Among 13 films that contain silicon, a crystal with a work function of 4.662 eV ± 0.030 eV is sought. Candidates are calculated one after another using VASP at the r2SCAN level. The mean nearest-neighbour distance of each candidate is known from earlier calculations and is listed below.

```
candidate        crystal structure    film  mean nearest-neighbour distance (Å)
BaAlSi(11-20)                P-6m2   4.3 Å                                 2.74
MgIr2Si(110)               Heusler   6.3 Å                                 2.53
Ti2SiGe(010)                  C2/m   9.1 Å                                 2.61
NiIrSi4(11-20)                R-3m   5.9 Å                                 2.32
TiTaSi2Ge2(110)               F222   6.3 Å                                 2.46
TiIrSi2(001)                P2_1/m  12.0 Å                                 2.41
NiPdSiGe(100)               Pmn2_1   8.3 Å                                 2.33
CoSi2(111)                fluorite  12.3 Å                                 2.28
NiRu2Si2Ge(110)             P4/mmm   4.2 Å                                 2.43
Ni2PtSi4(11-20)               R-3m   9.2 Å                                 2.28
VWSi4(010)                    Cmmm   3.9 Å                                 2.46
HfTa2Si6(001)                 C222  19.9 Å                                 2.58
NiPtSiGe(010)               P2_1/m   7.1 Å                                 2.31
```

Among films that contain silicon, a larger mean nearest-neighbour distance has mostly been found together with a smaller work function in earlier results, and the search is guided accordingly.

BaAlSi(11-20) was calculated first and yielded 3.032 eV. Being below the target, the result points to a smaller mean nearest-neighbour distance. For NiPdSiGe(100) (mean nearest-neighbour distance 2.33 Å), the calculation gave 4.674 eV. With this result inside the tolerance, the search among the crystals was concluded after two runs.